Screening crystals of space group I4/mmm by maximum zone-centre phonon frequency without LO shift

Which of 8 crystals of space group I4/mmm has a maximum zone-centre phonon frequency without LO shift of 584.82 cm⁻¹, within 10.00 cm⁻¹? We calculate the maximum zone-centre phonon frequency without LO shift with PBEsol in VASP, one candidate after another. The table below collects the mean nearest-neighbour distance of every candidate from earlier calculations.

| candidate | mean nearest-neighbour distance (Å) |
|---|---|
| Li3Al | 2.82 |
| MgZr3 | 3.10 |
| Zr2HfCN2 | 2.27 |
| TaGa3 | 2.67 |
| Y2InN3 | 2.36 |
| Na2MgF4 | 2.01 |
| YNi2Si2 | 2.43 |
| AlCu2 | 2.52 |

Earlier results establish a rule that holds for crystals of space group I4/mmm: as the mean nearest-neighbour distance rises, the maximum zone-centre phonon frequency without LO shift mostly falls. This rule steers the search.

We begin with MgZr3, which gives 270.25 cm⁻¹. The value falls short of the target, so we move to YNi2Si2, whose mean nearest-neighbour distance of 2.43 Å is smaller. It gives 400.12 cm⁻¹. To bring the result up, we take a crystal with a smaller mean nearest-neighbour distance, namely Zr2HfCN2 at 2.27 Å. Its result is 568.56 cm⁻¹. We continue with Na2MgF4, whose mean nearest-neighbour distance is smaller at 2.01 Å, because the last result is too low. This yields 586.03 cm⁻¹. The value lies within the tolerance, so this is the crystal in question and no further candidates need checking.